## Finding the biaxial strain in the (0001) plane that gives Fe2Co7Ni (P3m1) a set density of states near the Fermi level

For Fe2Co7Ni (P3m1), the biaxial strain in the (0001) plane that gives a density of states near the Fermi level of 1.223 states/eV per atom, within 0.010 states/eV per atom, is sought with PBE calculations in VASP. Available settings for runs: 0, +1.5, +3 and +4.5 %, and none in between.

Run one: 0 %, with 1.012 states/eV per atom.

The first run used the extreme setting and gave a value that is too low, so only settings on one side remain. The next is +1.5 %, which gives 1.051 states/eV per atom.

Right direction, too short a step. The next run, at +4.5 %, gives 1.217 states/eV per atom.

This is within tolerance of the target, 1.223 states/eV per atom, and the search ends after three runs.